At what biaxial strain in the (0001) plane does the density of Mg4TeSe3 (R3m) reach 3.47 g/cm³, to within 0.01 g/cm³? We answer this with calculations using PBE in the unnamed code. It should be borne in mind that the computations are limited to -3, -2, -1 and 0 %.

At 0 % the calculation gives 3.34 g/cm³. Our value is too low at this stage. Since stretching a crystal usually lowers its density, the next setting to try is -2 %, and it gives 3.43 g/cm³. A straight line through the last two runs reaches the target at about -2.9 %. The nearest available setting is -3 %, which gives 3.47 g/cm³. That result is close enough to the target of 3.47 g/cm³, and the search ends after three runs.